Using LDA in SIESTA, we work through 10 crystals that contain arsenic, one at a time, in search of a density of 5.552 g/cm³ within 0.020 g/cm³.

Each candidate comes with a known mean atomic mass, collected in the table below.

| candidate | structure | mean atomic mass (u) |
|---|---|---|
| Cd4As2S | P3m1 | 90.2 |
| In3B2As3P2 | R3m | 65.3 |
| Ga6AsP3N2 | P1 | 51.2 |
| Ga8Sb3As3P2 | P3m1 | 75.6 |
| Ga5As4P | R3m | 67.9 |
| ZnSnAsP | I2_12_12_1 | 72.5 |
| Cd2Sn2As3P | C2 | 89.7 |
| In5Sb2As2P | R3m | 99.8 |
| AlBAs2 | R3m | 46.9 |
| AlGa6InAs8 | Pm | 72.5 |

Among crystals that contain arsenic, a higher mean atomic mass mostly goes with a higher density, according to earlier results. The search uses this to pick the next candidate.

The first candidate is Ga8Sb3As3P2, and its density comes out as 5.255 g/cm³. Since the result is too low, the next candidate has a higher mean atomic mass. We choose Cd2Sn2As3P (89.7 u) and obtain 5.564 g/cm³. The result matches the target within the tolerance, which identifies this crystal as the one sought.